Search for a target band gap among crystals that contain bromine

Target: a band gap of 4.682 eV (tolerance 0.100 eV) among 15 crystals that contain bromine. I run TPSS in Quantum ESPRESSO on one candidate after another. The geometries come from an earlier relaxation with r2SCAN.

The mean atomic mass of each candidate, known before the search:

```
candidate                   mean atomic mass (u)
Y2CdP2Br2 (R3m)                            73.14
Cs2Cd2Br3Cl3 (R-3m)                        83.67
CaBrCl (P2/m)                              51.81
Cs3CdBr5 (I4/mcm)                         101.18
KAgBr2 (P-3m1)                             76.69
Ca4IBr7 (Cm)                               70.55
Sr2IBr2Cl (P3m1)                           82.90
CaBr2 (fluorite)                           66.63
NaCaBr3 (cubic perovskite)                 60.56
CsCdBr3 (cubic perovskite)                 97.01
Na2IBr (P4/mmm)                            63.20
NaBBr4 (Cmcm)                              58.90
CsAg2BrCl2 (Cmcm)                          83.24
Rb12IBr10Cl (C2/m)                         82.79
Cs3MnBr5 (I4/mcm)                          94.80
```

In earlier results for crystals that contain bromine, mean atomic masses and band gaps mostly move in opposite directions, a higher mean atomic mass with a smaller band gap. That guides which candidate I try.

1. For Sr2IBr2Cl, the first candidate, the band gap is 3.543 eV.
2. The result is too low. Next is Ca4IBr7, with a mean atomic mass of 70.55 u, which is lower. It gives 4.277 eV.
3. A straight line through the last two results puts the target at a mean atomic mass of about 63.74 u. Of the candidates left, Na2IBr is nearest (63.20 u), and it gives 4.166 eV.
4. For Na2IBr the value went the wrong way despite its mean atomic mass, so the rule of thumb does not hold every time. The search continues. Since the value is too low, I pick NaBBr4, whose mean atomic mass is lower at 58.90 u. Result: 4.616 eV.

This is the crystal I was looking for, and the search ends after four runs.